# Biaxial strain in the (0001) plane as a means of fixing the band gap of ScGaO3 (R3c)

Target: a band gap of 3.58 eV ± 0.02 eV for ScGaO3 (R3c). Parameter varied: biaxial strain in the (0001) plane. Method: PW91, GPAW. The structures used here come from an earlier relaxation carried out with PBE. Calculations can be carried out at the following settings only: -2, -1, 0, +1 and +2 %.

Starting at −1 %, the calculation yields 3.66 eV. This is too high. As the direction is not yet known, a second run is made at −2 %, giving 3.69 eV. A straight line through the last two runs reaches the target at about +1.7 %. The nearest available setting is +2 %, which gives 3.24 eV.

Since the target falls between the values at −1 % and +2 %, +1 % is chosen next and yields 3.42 eV. Drawing a straight line through the two latest results puts the target near +0.1 %, so the next run is at 0 %. It gives 3.57 eV. This is within the tolerance, and the search ends.